At which biaxial strain in the (111) plane does the minimum direct gap of AlP (zinc blende) come to 2.44 eV, within 0.03 eV? This is answered by PBEsol calculations carried out in Quantum ESPRESSO. Results can be obtained at 0, +1, +2 and +3 % and at no intermediate or additional settings.

A first run is made at +2 %, giving 2.67 eV.

The value is too high. To find which way to go, a run at 0 % is made, giving 3.12 eV.

A straight line through the last two runs reaches the target at about +3.0 %. The nearest available setting is +3 %, which gives 2.45 eV.

With this, 2.44 eV is matched within the tolerance after three runs, and the search is closed.